The band gap of 12 crystals that contain cadmium is calculated one candidate at a time, with PBEsol in Quantum ESPRESSO, until one reaches 0.514 eV within 0.080 eV. Values of the formation energy, taken from earlier calculations, are listed for all candidates.

\begin{tabular}{lrr}
\hline
candidate & structure & formation energy (eV/atom) \\
\hline
Cd6TeSe3S2 & Cm & -0.5384 \\
CsKY2Cd2N4 & I-42m & -0.4167 \\
Cd2HgSeS2 & I-4m2 & -0.4494 \\
MgCd2Hg3O6 & Cm & -0.8734 \\
MnCd2S3 & Imm2 & -0.5737 \\
ZnCd2SeS2 & I-4m2 & -0.6416 \\
CdPbSe2 & R3m & -0.3899 \\
SrCdI2F2 & R-3m & -2.2434 \\
MgCdS2 & Cm & -1.0246 \\
HgCdTe2 & P6\_3mc & -0.2387 \\
Cd2Ge2I3N3 & R3 & 0.1052 \\
CdPb3Se4 & R-3m & -0.5165 \\
\hline
\end{tabular}

For crystals that contain cadmium, earlier results link a higher formation energy to a smaller band gap in most cases. The choice follows this rule.

The first candidate is HgCdTe2, with a band gap of 0.000 eV.

The result lies below the target, so ZnCd2SeS2 is tried next, as its formation energy is lower (-0.6416 eV/atom). It gives 0.918 eV.

Drawing a straight line through the two most recent results points to a formation energy of roughly -0.4643 eV/atom. Among the candidates left, Cd2HgSeS2 lies closest, at -0.4494 eV/atom, and its calculation returned 0.227 eV.

Following a linear estimate, the target should lie at a formation energy of about -0.5292 eV/atom. No remaining crystal is closer to this than Cd6TeSe3S2, at -0.5384 eV/atom. Its result is 0.531 eV.

This meets the target within the tolerance, so the search ends here with this crystal.